### Finding the pressure that gives GeO2 (rutile) the wanted density

For GeO2 (rutile) I looked for the pressure that gives a density of 6.21 g/cm³, accepting a deviation of up to 0.01 g/cm³. The calculations were done with PBEsol in GPAW 26.7.0. Runs are available only at 0, 2, 4 and 8 GPa.

My first setting was 8 GPa, which gives 6.30 g/cm³. Status: the value is too high. From physics, pressure raises the density. I therefore ran 2 GPa next, which returned 6.16 g/cm³. From the last two runs, a linear estimate points to about 4.1 GPa, so I chose 4 GPa as the nearest available setting. It gives 6.21 g/cm³. 4 GPa meets the target with 6.21 g/cm³, so the search ends after three runs.